**ScZr3 (Cu3Au type): mean nearest-neighbour distance controlled by shear strain between [110] and [001]**

For ScZr3 (Cu3Au type), the shear strain between [110] and [001] is sought at which the mean nearest-neighbour distance comes to 3.2113 Å (within 0.0020 Å). The runs use PET-MAD-S 1.6 in UPET. Runs are possible only at the following settings: 0, +1.12, +2.25 and +3.38 %.

The first run, at 0 %, gives 3.2249 Å.

The value from the first run, taken at an end of the range, is too high. This leaves the settings on one side only, and +1.12 % comes next, giving 3.2119 Å. That is within the tolerance. The search stops here, after two runs.